# Search among crystals that contain bismuth for a given minimum direct gap

Using WC in FLEUR, the minimum direct gap is calculated for candidates from 13 crystals that contain bismuth in turn until one lies within 0.1 eV of 1.3 eV. Before the present calculations, each structure was relaxed with PBE. The candidates and their known mean atomic mass are as follows.

```
candidate          mean atomic mass (u)
Ba2TaBiO6 (R-3)                      76
TaPb2BiO6 (Fm-3m)                    90
BiFeO3 (R3c)                         63
La2AlBiO6 (R-3)                      61
NaBiBr2F2 (P4mm)                     72
ScAlBi2O6 (R3)                       59
LaAl2BiO6 (R32)                      50
YBiTeO2 (I4mm)                       91
ScInBi2O6 (R3)                       67
NaBiO3 (R-3)                         56
Al4BiSb3 (P-4m2)                     85
Ba2YBiO6 (Fm-3m)                     67
SrMg2Bi2 (P-3m1)                    111
```

The candidates are crystals that contain bismuth. For such crystals that contain bismuth, earlier results link a higher mean atomic mass with a smaller minimum direct gap in most cases. The choice relies on this link.

The search starts with Ba2TaBiO6, which gives 2.6 eV. To bring the value down, SrMg2Bi2 is calculated next, with a higher mean atomic mass of 111 u. It yields 0.4 eV. Joining the two most recent results by a straight line indicates a mean atomic mass of about 97 u. Among those left, YBiTeO2 (91 u) lies nearest and gives 1.3 eV. This crystal meets the target, which ends the search.